To find a crystal with a formation energy of 0.41 eV/atom, within 0.10 eV/atom, among 13 crystals that contain germanium, we calculate the formation energy of the candidates one by one, with MACE-MPA-0 in MACE 0.3.16. The following table lists the volume per atom for each candidate, taken from earlier calculations.

| candidate | structure | volume per atom (Å³) |
|---|---|---|
| SiGeSn2O8 | P-1 | 10.593 |
| GeSnO4 | I4_1md | 11.169 |
| Ge3SnO8 | P3m1 | 23.354 |
| YMn6Ge4Sn2 | P-6m2 | 15.992 |
| Ge2Te6C | C222 | 41.252 |
| TaMo2Si5Ge | Cm | 14.075 |
| HfTa3Si3Ge | Pm | 15.907 |
| Zr3GeO8 | P-4m2 | 11.493 |
| LaTaGe2O8 | I-4m2 | 12.989 |
| Zn4Si2GeSnO12 | R3 | 10.263 |
| Ge2PbS3 | Immm | 22.587 |
| Mn2Co2SiGe | P-6m2 | 11.960 |
| SiGe2 | fluorite | 19.544 |

For crystals that contain germanium, earlier results suggest that where the volume per atom is larger, the formation energy is mostly higher as well. That points us toward the next candidate.

The first candidate is YMn6Ge4Sn2, and its formation energy comes out as -0.22 eV/atom. The value falls short, so we go to SiGe2, whose volume per atom of 19.544 Å³ is larger. We obtain 0.37 eV/atom. That matches the target of 0.41 eV/atom, so this crystal is the one sought.